The aim is to find, among 11 crystals that contain gallium, a crystal with a formation energy of -0.7028 eV/atom, accepted within 0.0500 eV/atom. Each candidate is calculated separately with r2SCAN, using VASP 6.6.1. The candidates are listed below together with their mean atomic mass, which does not need to be calculated.

| candidate | structure | mean atomic mass (u) |
|---|---|---|
| Na3Sc3Ga2N6 | P-6 | 30.52 |
| AlGaIn8Sb10 | Cm | 111.64 |
| ScAlGa2O6 | Cm | 30.74 |
| Al2Ga2SbN3 | Pm | 44.65 |
| AlGa6In5Sb9As3 | Cm | 97.50 |
| GaInHgTe4 | I-4 | 127.93 |
| AlGaAsN | R3m | 46.41 |
| Sc2GaInN4 | P4mm | 41.31 |
| Ga5BAs2N4 | P3m1 | 47.11 |
| Y3GaN4 | R-3m | 49.06 |
| Ga5In3As8 | Cm | 80.78 |

Previous results for crystals that contain gallium point to a common trend, in which candidates with a higher mean atomic mass mostly have a higher formation energy. This trend is used to pick the next candidate.

The search begins with Ga5BAs2N4, which gives -0.3322 eV/atom. The last result exceeds the target, so Na3Sc3Ga2N6 is calculated next, with a lower mean atomic mass of 30.52 u. It gives -0.7177 eV/atom. This value matches -0.7028 eV/atom within the tolerance, so this crystal is the one that was looked for.